A sequence of runs with PBE in CP2K is carried out to identify the biaxial strain in the (001) plane at which the band gap of SrMnSbF (P4/nmm) equals 0.596 eV within 0.004 eV. The geometries used here had been obtained beforehand by relaxation with r2SCAN. The settings considered here are restricted to -0.75, 0, +0.75 and +1.5 %.

A first calculation at 0 % gives 0.536 eV. Since the value is too low and the direction of change is not yet known, a second calculation is carried out at +1.5 %, yielding 0.594 eV. The result is therefore sufficiently close to the target of 0.596 eV, and no further runs were needed.